Using VASP with AM05, we search for the biaxial strain in the (100) plane at which Si10GeSn (Cm) has a mean nearest-neighbour distance of 2.358 Å, to within 0.002 Å. Runs can be done at -3, -2, -1 and 0 %, but not at any setting in between or beyond.

At -3 %, the first result is 2.329 Å. The value we have is too low, and we know that stretching a crystal usually moves its atoms apart. That points us to -2 %. This run gives 2.343 Å. Drawing a straight line through the last two points puts the target near -0.9 %, so we run at -1 %, the closest setting available, and get 2.357 Å. That meets the target of 2.358 Å. The search is complete after three runs.